The question addressed here is at which strain along [100] under uniaxial stress the volume per atom of Cu2HgGeS4 (I-42m) comes to 20.197 Å³, allowing a deviation of 0.008 Å³. Calculations with HSE06, run in the unnamed code, are used to answer it. Because runs are possible only at -2, -1, 0, +1 and +2 %, any setting outside this list lies beyond what the data set can address.

Starting at 0 %, the value obtained is 20.179 Å³. The value so far was too low, and since stretching a crystal usually gives it more volume, the search moved to +2 %, which gave 20.264 Å³. Because the values at 0 % and +2 % lie on either side of the target, the next point is chosen at +1 %, between them. It gives 20.221 Å³. Between the neighbouring settings 0 % and +1 % the result passes the target of 20.197 Å³, but neither of them lands within the tolerance, and no setting satisfies the search. The nearest result belongs to 0 %, with 20.179 Å³. Interpolating linearly between the two gives an estimate of about +0.4 %.